The task: among 13 crystals of two elements, find one with a density of 11.02 g/cm³, within 0.40 g/cm³. Each candidate is calculated in turn with MS1 in VASP.

Each candidate comes with a known mean atomic mass:

```
candidate         mean atomic mass (u)
Al5W (R-3c)                      53.12
MgS (rock salt)                  28.18
GeO2 (Pa-3)                      34.88
PtMo3 (Pm-3n)                   120.73
ZrO2 (P4_2/nmc)                  41.07
CuPd (CsCl type)                 84.98
In2Se3 (C2/m)                    93.31
RuO2 (rutile)                    44.36
AlN (wurtzite)                   20.49
TaGe (rock salt)                126.79
TiAl5 (R-3c)                     30.46
MgS (wurtzite)                   28.18
TaB (rock salt)                  95.88
```

For crystals of two elements, earlier results help. When the mean atomic mass is higher, the density is mostly higher as well. The choice follows this trend.

The first candidate is PtMo3. Its density comes out at 13.08 g/cm³. That is too high. So a crystal with a lower mean atomic mass comes next: TaB, whose mean atomic mass is 95.88 u. It gives 13.35 g/cm³. The result for TaB moved away from the target. The rule of thumb failed here. Mean atomic mass is not all that counts. The search goes on. To bring the value down I need a lower mean atomic mass, so I calculate CuPd (84.98 u) and find 10.86 g/cm³. That is close enough to 11.02 g/cm³. The search ends after three runs.